**Crystals that contain ruthenium screened for elastic constant C12**

We look for an elastic constant C12 of 104.17 GPa, within 5.00 GPa, among 11 crystals that contain ruthenium. Each candidate gets its own MACE-MPA-0 calculation in MACE. Below are the candidates with their formation energy, taken from earlier calculations.

```
candidate     structure  formation energy (eV/atom)
RbRu2BiO6        P4/mmm                      -1.176
Al2CuRu          P4/mmm                      -0.531
VRuSi      half-Heusler                      -0.359
Nb2RuC         P6_3/mmc                      -0.343
NiRu2            I4/mmm                       0.135
VCoRuSi6           I4mm                      -0.274
Al2RuB6            R-3m                       0.015
TaAgRu2         Heusler                       0.117
Al2NiAgRu          I4mm                      -0.220
TaCo3Ru2           P3m1                       0.168
RuMoN2           P4/mmm                       0.306
```

We rely on a trend seen in crystals that contain ruthenium. There, the elastic constant C12 is mostly higher when the formation energy is higher. The trend applies only to crystals that contain ruthenium.

The first candidate is TaCo3Ru2. Its elastic constant C12 comes out at 182.47 GPa.

This is too high. The next candidate should have a lower formation energy. Nb2RuC, at -0.343 eV/atom, gives 157.41 GPa.

Too high. Next comes Al2CuRu, whose formation energy is lower at -0.531 eV/atom. Its result is 107.31 GPa.

This crystal meets the target. No further candidates are needed.